We want the density of ZrAlNi (P-62m) to come to 5.987 g/cm³, within 0.010 g/cm³, and ask which biaxial strain in the (11-20) plane achieves this. The answer comes from PBE calculations in SIESTA 5.4.2. The choice is restricted to -1, 0, +1 and +2 %, since these are the only settings at which a run can be made.

Starting at 0 %, we find 6.114 g/cm³.
So far the value is too high. Physics gives a clear hint here: stretching a crystal usually lowers its density. Following that hint, we move to +1 % and obtain 6.051 g/cm³.
A straight line through the last two runs reaches the target at about +2.0 %. The nearest setting available is +2 %, which gives 5.989 g/cm³.
That is close enough to the target of 5.987 g/cm³, so we stop.